Target: a density of 3.191 g/cm³ for Li7NbO6 (R3), within 0.006 g/cm³. The biaxial strain in the (11-20) plane is varied, and each run is calculated with LDA in SIESTA. Calculations are available only at -1, 0, +1 and +2 %.

Starting at 0 %, the result is 3.153 g/cm³. The result so far is too low. The search continues on the side indicated by the fact that stretching a crystal usually lowers its density, with -1 % giving 3.188 g/cm³. The result is within tolerance, which ends the search after two runs.